# Searching crystals that contain platinum for a target bulk modulus

The question here is which of 9 crystals that contain platinum has a bulk modulus of 101.8 GPa, to within 2.0 GPa. We calculate the bulk modulus for one candidate at a time with PBE+D3(BJ) in VASP 6.6.1. The formation energy of each candidate is already known from earlier calculations and is listed below.

```
candidate   structure  formation energy (eV/atom)
PtAs2           P-3m1                       −0.20
ZrPtS4           P2/m                       −0.96
PtSe2            Pa-3                       −0.22
Pt4SeS7          P3m1                       −0.45
PtSnS4           P3m1                       −0.48
Pt2SnS6         P-31m                       −0.49
ZrPtS4           P3m1                       −1.04
ZrPtSn2Se8       P2/m                       −0.55
PtSeS           P-3m1                       −0.40
```

Previous results for crystals that contain platinum point to a trend: a higher formation energy mostly comes with a higher bulk modulus. The search follows this trend.

The first candidate is ZrPtS4 (P3m1), and its bulk modulus comes out as 46.0 GPa. The value falls short of the target, which points to a higher formation energy. The next candidate is Pt2SnS6, with −0.49 eV/atom, giving 41.2 GPa. For Pt2SnS6, the result moves away from the target, which the rule of thumb did not lead us to expect. Other factors besides the formation energy must play a part, so the search goes on. Since the value is too low, a crystal with a higher formation energy comes next. That is PtAs2, at −0.20 eV/atom, and it yields 101.0 GPa. That makes this the crystal we were after, and the search is complete.